To find which of 9 crystals of space group P-3m1 reaches a shear modulus of 276.2 GPa within 4.0 GPa, the candidates are calculated one after another with tblite 0.8.0 at the GFN1-xTB level. Earlier calculations provide the volume per atom for every candidate, as summarised below.

| candidate | volume per atom (Å³) |
|---|---|
| W2Se3S | 18.333 |
| Ag3IBr2 | 26.417 |
| V3WC4 | 9.197 |
| Si2Sn | 24.878 |
| LiMo3S6 | 16.209 |
| Si2Ge | 22.700 |
| Al2AsP | 17.038 |
| SiC5 | 7.280 |
| Ge3C | 18.540 |

The choice of candidates was guided by earlier results for crystals of space group P-3m1, in which a larger volume per atom is mostly accompanied by a lower shear modulus. Calculated first, V3WC4 has a shear modulus of 116.8 GPa. The value lies below the target, which points to a candidate whose volume per atom is smaller. For SiC5, with 7.280 Å³, the result is 274.7 GPa. This value matches the target of 276.2 GPa within the tolerance, so this crystal is the one sought.